### A scan over the pressure to reach a wanted band gap for SrZrO3 (P4mm)

The question here is at which pressure the band gap of SrZrO3 (P4mm) reaches 3.32 eV, within 0.01 eV. We answer it with PBEsol calculations in the unnamed code. Runs can be done at -2, -1, 0, 0.3, 0.7, 3, 5 and 7.5 GPa, but not at any setting in between or beyond.

At 3 GPa, the first result is 3.39 eV. That is too high, and one run does not show which way to go, so a second run is made at 0.3 GPa. It gives 3.36 eV.

From a straight line through the two latest results, the target should be reached at about -3.30 GPa. Running at -2 GPa, the nearest option, gives 3.32 eV. That falls close enough to 3.32 eV, and the search is done.